Goal: a density of 12.302 g/cm³ for Cu2AgAu (Pmm2), within 0.010 g/cm³, by choice of biaxial strain in the (001) plane. The runs are done with PBEsol in GPAW. The choice of settings is limited to -1, -0.5, 0, +0.5 and +1 %.

We start at +1 % and obtain 12.249 g/cm³. The value so far is too low. Since stretching a crystal usually lowers its density, the next run uses 0 %. It gives 12.362 g/cm³. A straight line through the last two points hits the target at about +0.53 %. At +0.5 %, the closest available, we obtain 12.306 g/cm³. The result lies within the tolerance, and the target of 12.302 g/cm³ is met after three runs.